### Looking through crystals that contain aluminium for a set bulk modulus

Which of 13 crystals that contain aluminium has a bulk modulus of 80 GPa, within 6 GPa? The bulk modulus is calculated with PET-OMat-S in UPET 0.3.1, one candidate at a time. The formation energy of every candidate is known from previous calculations. Here they are.

| candidate | structure | formation energy (eV/atom) |
|---|---|---|
| AlGaSbAs | Pm | -0.2403 |
| AlBAs2 | P3m1 | 0.0024 |
| AlCo2Cu | P3m1 | -0.0078 |
| ScAl2GaN4 | P-42m | -1.1891 |
| ScAl3Ga2N6 | C2/m | -0.9362 |
| Ti3Al2Cu | P2/m | -0.2926 |
| Al3Ga2SbAs4 | I-4m2 | -0.3362 |
| Ti2Al9Ni2Cu2 | P3m1 | -0.2845 |
| Al4NiCuRhRu | Pm | -0.6770 |
| VAl4HgSe8 | F-43m | -0.6403 |
| ScAlN2 | P4/mmm | -1.4422 |
| AlGa3In2N6 | Pm | -0.4103 |
| Al2Cu2Ag | R-3m | -0.0378 |

Earlier results for crystals that contain aluminium show a pattern. Those with a higher formation energy mostly have a lower bulk modulus. That helps steer the search.

We start with Ti2Al9Ni2Cu2. The calculation gives 104 GPa. The result is too high. The next pick is Al2Cu2Ag, with a higher formation energy of -0.0378 eV/atom. It returns 111 GPa. With Al2Cu2Ag, the value went the wrong way. The formation energy clearly does not tell the whole story. We continue. Since the last result is too high, tried AlBAs2 (a higher formation energy, 0.0024 eV/atom) and got 82 GPa. That result is close enough to the target of 80 GPa. The search ends with this crystal.